Control of the density of AlGaO3 (R3c) by the biaxial strain in the (0001) plane

The task is to find the biaxial strain in the (0001) plane at which AlGaO3 (R3c) has a density of 5.377 g/cm³, within 0.008 g/cm³, using PET-MAD-S 1.6 in UPET 0.3.1. Calculations are available only at the following settings: -1, -0.5, 0, +0.5 and +1 %.

A first run is made at 0 %. It gives 5.306 g/cm³.
The result is too low, and because stretching a crystal usually lowers its density, the next setting is −0.5 %. It yields 5.343 g/cm³.
A linear estimate from the last two runs points to about −0.96 %. The closest setting available is −1 %, which gives 5.382 g/cm³.
With this value inside the tolerance, the search is complete after three runs.